### Selecting from crystals of three elements by elastic constant C12

This brief records a search among 13 crystals of three elements for an elastic constant C12 of 136 GPa (tolerance 5 GPa). Each candidate is calculated in turn with VASP at the PBE level. The table below lists the volume per atom of each candidate, taken from previous calculations.

```
candidate	volume per atom (Å³)
SrTiN2 (P4/nmm)	14.7
Y2ZnPt (P4/mmm)	22.2
Li2AlIn (Heusler)	17.5
Al3RhIr2 (P4/mmm)	13.6
KPdF3 (cubic perovskite)	15.9
Be2HgS3 (P6_3mc)	18.0
Al2CoIr (Heusler)	12.8
TaNbN (P3m1)	13.7
ScAl5N6 (R3)	11.2
CuPtSb (half-Heusler)	19.4
HfTi2C3 (I4/mmm)	11.1
Al3PN2 (P3m1)	13.5
BeHgS2 (R3m)	20.1
```

Among crystals of three elements, a larger volume per atom has in earlier results mostly gone together with a lower elastic constant C12. The search makes use of this tendency.

For the first candidate, CuPtSb, the elastic constant C12 comes out as 114 GPa. Being too low, the last result points to a smaller volume per atom. Be2HgS3, with 18.0 Å³, is calculated next and gives 43 GPa. Be2HgS3 does not follow the expected trend: its result lies further from the target. This shows that volume per atom is not all that counts. The search continues. Being too low, the last result points to a smaller volume per atom. ScAl5N6, with 11.2 Å³, is calculated next and gives 137 GPa. With this result inside the tolerance, the crystal is identified and the search stops.